LDA calculations in GPAW, one candidate at a time, seek an ionisation energy of 5.668 eV (within 0.100 eV) among 16 films with (100) faces. The crystal structures were relaxed beforehand with PBE. Values of band gap for the candidates, taken from earlier calculations:

| candidate | crystal structure | film | band gap (eV) |
|---|---|---|---|
| BeO(100) | P4_2/mnm | 11.6 Å | 6.551 |
| Te5Se(100) | C2 | 17.5 Å | 0.310 |
| Al5P4N(100) | Imm2 | 7.5 Å | 1.421 |
| Ga4In2SbAsP4(100) | – | 8 Å, Sb at the surface | 1.115 |
| ZrHfO4(100) | Pmmn | 7.2 Å | 3.495 |
| CO2(100) | P4_12_12 | 6.1 Å | 4.790 |
| HfTiO4(100) | I-4m2 | 7.8 Å | 2.905 |
| Na2MgZnSb2(100) | – | 9 Å, Mg at the surface | 0.269 |
| Al3As2N(100) | I-4m2 | 9.4 Å | 0.405 |
| GaInP2(100) | Pmn2_1 | 6.1 Å | 1.120 |
| SiO2(100) | P4_12_12 | 10.2 Å | 2.219 |
| Al2GaAs2P(100) | Imm2 | 8.0 Å | 1.202 |
| HfGeO4(100) | I-4m2 | 7.7 Å | 2.496 |
| AlGaWO6(100) | P-42_1m | 9.2 Å | 1.302 |
| LiP5(100) | Pna2_1 | 15.7 Å | 0.683 |
| Al2GaP3(100) | I-4m2 | 3.9 Å | 2.145 |

For films with (100) faces, earlier results link a larger band gap mostly to a higher ionisation energy. The search uses this to choose candidates. For Al2GaP3(100), the first candidate, the ionisation energy is 6.080 eV. Too high. Next is Al5P4N(100), whose band gap is smaller at 1.421 eV, giving 5.816 eV. A straight line through the last two results puts the target at a band gap of about 1.015 eV. Of those left, Ga4In2SbAsP4(100) comes nearest (1.115 eV) and gives 5.075 eV. Too low. Next is AlGaWO6(100), whose band gap is larger at 1.302 eV, giving 7.860 eV. Too high, hence a smaller band gap. GaInP2(100), at 1.120 eV, gives 5.669 eV. The result is within the tolerance, and this crystal is the one sought.